There are 9 crystals of four elements to choose from, and the target is a mean nearest-neighbour distance of 2.2810 Å, within 0.0200 Å. Each candidate gets its own rev-vdW-DF2 calculation in VASP.

For every candidate, the mean atomic mass is known in advance, as follows.

| candidate | structure | mean atomic mass (u) |
|---|---|---|
| Ti2Sn2Se3S5 | Pm | 60.86 |
| NbSiSnC | Pmm2 | 62.93 |
| AlB4Sb2N3 | Cm | 35.58 |
| Bi2SeSCl2 | Pmc2_1 | 99.98 |
| Re4Te5SeS2 | P3m1 | 127.16 |
| Ga3InSbN3 | P3m1 | 60.97 |
| ZrSi4Ge4C | R3m | 50.61 |
| Nb2ReMoS8 | Pmm2 | 60.37 |
| WMoTe2Se2 | Cm | 115.49 |

Previous results offer a hint for crystals of four elements: where the mean atomic mass is higher, the mean nearest-neighbour distance is mostly larger too.

First up is Nb2ReMoS8, with a result of 2.4320 Å. Since the value is above the target, ZrSi4Ge4C follows, its mean atomic mass of 50.61 u being lower. It returns 2.2722 Å. This crystal fits, and the search ends here.